We have 10 crystals of space group P4/nmm that contain gallium and want one with a bulk modulus of 77.0 GPa, give or take 6.0 GPa. Each candidate gets its own PET-OMat-S calculation in UPET 0.3.1.

From earlier calculations, the formation energy of each candidate is known. The values are as follows.

| candidate | formation energy (eV/atom) |
|---|---|
| YMnGa | -0.33 |
| Cr4GaIn | 0.13 |
| YTiGa | -0.43 |
| BaZn2Ga2 | -0.34 |
| ZnCr4Ga | 0.06 |
| SrGa2CdPd | -0.54 |
| MgCr4Ga | 0.16 |
| Mn2GaCo4Si | -0.36 |
| GaIrRe6 | 0.07 |
| LaZn2GaAs | -0.51 |

Earlier results for crystals of space group P4/nmm that contain gallium show that those with a higher formation energy mostly have a higher bulk modulus as well. This trend guides the choice of candidates.

The search starts with MgCr4Ga. Its bulk modulus is 90.5 GPa. To bring the value down, we try Cr4GaIn, with a formation energy of 0.13 eV/atom, which is lower. It returns 116.8 GPa. The result for Cr4GaIn moves away from the target, against the rule of thumb, so the formation energy is not all that counts. The search continues. Since the value lies above the target, we choose ZnCr4Ga for its lower formation energy, 0.06 eV/atom. Its result is 77.5 GPa. The result meets the target of 77.0 GPa, so this crystal is the answer.